## On the strain along [110] under uniaxial stress required for a given band gap of ZnCu2GeSe4 (I-42m)

This section seeks the strain along [110] under uniaxial stress that brings the band gap of ZnCu2GeSe4 (I-42m) to 0.881 eV within 0.006 eV, using a series of HSE06 calculations in the unnamed code. The set of settings at which calculations were possible is limited to 0, +1, +2 and +3 %.

The starting point is +1 %, for which the calculation returns 0.844 eV.

The value lies below the target. To establish the direction in which to proceed, a second run is made at +3 %, with the result 0.763 eV.

Drawing a straight line through the two most recent results suggests about +0.1 %. The run is therefore made at 0 %, the nearest available setting, and yields 0.882 eV.

With this result inside the tolerance, the search is complete after three runs.